For CoPd (Pmma), we search for the biaxial strain in the (001) plane that yields an in-plane stress of -6.33 GPa, allowing a deviation of 1.00 GPa. Each trial is a calculation with PBEsol in VASP. In answering it, we can draw only on calculations at -3, -1.5, +1.5 and +3 %, the settings at which runs are possible.

A first calculation at -3 % returns -12.19 GPa. The result up to this point is too low. It is known that more stretching needs more tensile stress, so the setting has to be shifted accordingly, and with +1.5 % the calculation gives 5.09 GPa.

The linear estimate based on the two most recent runs is about -1.5 %. Since -1.5 % is the nearest setting available, we calculate there and find -5.77 GPa. Since this is within the tolerance, no further runs are needed, and the search ends after three runs.

The runs described above are gathered in the table that follows, arranged in the order in which they were performed.

\begin{tabular}{lr}
\hline
strain (\%) & in-plane stress (GPa) \\
\hline
-3 & -12.19 \\
1.5 & 5.09 \\
-1.5 & -5.77 \\
\hline
\end{tabular}